At which share of Te replaced by Se does the mean nearest-neighbour distance of MgCdTe2 (I-42d) reach 2.5839 Å, within 0.0100 Å? Calculations with PBEsol in VASP answer this. Runs are possible only at 0, 25, 50, 75 and 100 %.

The search begins with a run at 75 %, which gives 2.6130 Å. Too high so far. To find the direction, we try 50 %. The result is 2.6545 Å. A linear estimate from the last two runs points to about 93 %. We run at 100 %, the closest setting available. The result is 2.5855 Å. The tolerance is met, so the search ends. It took three runs in total.

The table gives each run in the sequence in which it was done.

```
share replaced (%)  mean nearest-neighbour distance (Å)
75                                               2.6130
50                                               2.6545
100                                              2.5855
```